We want the longitudinal speed of sound of LiLuRhSb (F-43m) to come to 4.101 km/s, within 0.010 km/s, and ask which share of Li replaced by Na achieves this. The answer comes from PBEsol calculations in the unnamed plane-wave code. The choice is restricted to 0, 33.3, 66.7 and 100 %, since these are the only settings at which a run can be made.

We begin at 0 % and obtain 4.386 km/s. Starting at an end of the range gave a value that was too high. That leaves a single direction to search in, and the next choice is 33.3 %. It yields 4.288 km/s. A linear estimate from the last two runs puts the target near 97 %. The nearest setting we can use is 100 %, and it gives 4.102 km/s. This meets the tolerance, and no further runs are needed.